The task is to pick, from 9 crystals of space group P4_2/mnm, a crystal whose density is 3.1 g/cm³, within 0.1 g/cm³. The density is computed with PET-MAD-S 1.6+D3(BJ) in UPET 0.3.1, one candidate after another. The table below lists the mean atomic mass of each candidate, which is known in advance.

```
candidate  mean atomic mass (u)
Li2TiF6                   19.53
Ga3Fe                     66.25
MgTe                      75.95
MgS                       28.18
N                         14.01
MgSe                      51.64
Ba3Si4                    74.90
LiO                       11.47
MgO                       20.15
```

Earlier results for crystals of space group P4_2/mnm suggest that a higher mean atomic mass usually goes with a higher density, and we use that to guide the choice. Starting with MgO, the calculated density is 2.7 g/cm³. Too low, so the next choice is MgS, whose mean atomic mass is higher at 28.18 u. The result is 2.0 g/cm³. For MgS the result moved away from the target, which shows that the mean atomic mass alone is not a reliable guide. Since the result is too low, I moved to a crystal with a higher mean atomic mass, namely Ga3Fe (66.25 u), which gives 7.2 g/cm³. That is too high, so the next candidate should have a lower mean atomic mass: MgSe, with 51.64 u. It gives 3.2 g/cm³. That is within tolerance, so this crystal is the answer to the search.